For BaGa2As2 (P2_1/c), we search for the thickness of a film with (010) faces that gives an ionisation energy of 4.78 eV within 0.03 eV. The calculations use PBE0@PBE in GPAW. Before these calculations, the crystal structures are relaxed with PBE. Calculations are possible at 5.1, 10.1, 15.2 and 20.2 Å and at no intermediate or further settings.

At 20.2 Å, the first run yields 4.85 eV. A first result above the target at the outermost setting leaves only one direction open. The search therefore turns to 15.2 Å and finds 4.76 eV. The result meets the target within the tolerance, and the search stops after two runs.